Search among 13 crystals of four elements for a shear modulus of 17 GPa, tolerance 4 GPa. Each candidate run separately with MACE-MPA-0 in MACE 0.3.16. Known from earlier runs: the volume per atom of each candidate. See the table.

```
candidate          volume per atom (Å³)
Li2PbAsN (P4/mmm)                16.297
AlGaInN3 (Cc)                    12.513
Hf2TiWC4 (C2/m)                  11.287
TiTaNbN3 (I4mm)                  10.456
CsLi6BiO6 (R-3m)                 11.791
AlGaAg2Se4 (I-4)                 25.597
SrCaPt6O8 (Pm-3)                 12.698
NiPd3Si2Ge2 (Pm)                 14.884
GdAl2GaO6 (Cm)                   11.790
Sn4Pb2Se5S (Cm)                  28.093
SrHfSi3O9 (P-6c2)                14.007
Ta2WMoP4 (Pmm2)                  14.757
Zr2NbW3N6 (P3m1)                 11.222
```

For crystals of four elements, a larger volume per atom mostly goes with a lower shear modulus. That is from earlier results. We use it to pick the next candidate.

Run 1 is Zr2NbW3N6. Its shear modulus comes out at 47 GPa.

Too high. Next comes Ta2WMoP4, whose volume per atom is larger at 14.757 Å³. Its result is 129 GPa.

Ta2WMoP4 moved away from the target, against the rule of thumb. So volume per atom is not all that counts. Search continues. Over target, so larger volume per atom next. Candidate AlGaAg2Se4, volume per atom 25.597 Å³. Result: 16 GPa.

This is the crystal we were looking for. The search ends.